Goal: a maximum zone-centre phonon frequency without LO shift of 1856.8 cm⁻¹, to within 20.0 cm⁻¹. The candidates are 11 crystals of three elements. PET-OMAD-S calculations in UPET are run for one at a time. The mean atomic mass of each candidate is already known:

```
candidate  structure  mean atomic mass (u)
NaLuC4            Cm                 41.00
SrGa2P2     P6_3/mmc                 57.80
InMo6As         Pm-3                 95.68
CuAsN2         I-42d                 41.62
Li2CdAg        F-43m                 58.54
AlGa2P3           Cc                 43.23
GaIn2Te3       P-3m1                113.69
LiSnSb        Cmc2_1                 82.47
CaMgSi        P4/nmm                 30.82
ZrTiN2          R-3m                 41.78
In7Au4Sb       P-43m                142.78
```

We can use a trend here. Earlier results for crystals of three elements show that the maximum zone-centre phonon frequency without LO shift is mostly lower where the mean atomic mass is higher. This points to the next candidate.

Candidate one is InMo6As. Its calculated maximum zone-centre phonon frequency without LO shift is 260.4 cm⁻¹.

Too low. We move to a lower mean atomic mass and pick NaLuC4 (41.00 u). The result is 1845.6 cm⁻¹.

This is within the tolerance. It is the crystal we were looking for.